# Matching a wanted maximum zone-centre phonon frequency without LO shift with one of the crystals that contain strontium

Here the search runs over crystals, not settings: 8 crystals that contain strontium, each calculated in turn with PBE in the unnamed plane-wave code, until one has a maximum zone-centre phonon frequency without LO shift of 788 cm⁻¹ within 20 cm⁻¹.

Here is the mean nearest-neighbour distance of each candidate, as found in earlier calculations.

| candidate | structure | mean nearest-neighbour distance (Å) |
|---|---|---|
| SrGe2PbO6 | P4/mmm | 2.0922 |
| Sr2CaCl6 | I4/mmm | 2.8139 |
| SrCd2As2 | P-3m1 | 2.8434 |
| Sr3MgNb2O9 | P-3m1 | 2.1448 |
| SrSe | rock salt | 3.1476 |
| SrZr3Pb2O9 | P4/mmm | 2.2595 |
| SrRuO3 | I4/mcm | 2.1130 |
| Sr6CSN2 | P4/mmm | 2.7090 |

Earlier results show a rule for crystals that contain strontium: if the mean nearest-neighbour distance is larger, the maximum zone-centre phonon frequency without LO shift is mostly lower. The choice follows this rule. The first candidate is SrSe, with a maximum zone-centre phonon frequency without LO shift of 127 cm⁻¹. The result is below the target, so we move to a smaller mean nearest-neighbour distance. The crystal Sr3MgNb2O9, at 2.1448 Å, gives 815 cm⁻¹. This lies above the target. A crystal with a larger mean nearest-neighbour distance comes next, namely SrZr3Pb2O9 (2.2595 Å), and the result is 732 cm⁻¹. After three runs, we stop. The results and the search rule point to a mean nearest-neighbour distance between 2.1448 Å and 2.2595 Å for the wanted crystal. No candidate left untried has a value there. The nearest we found was 815 cm⁻¹, for Sr3MgNb2O9.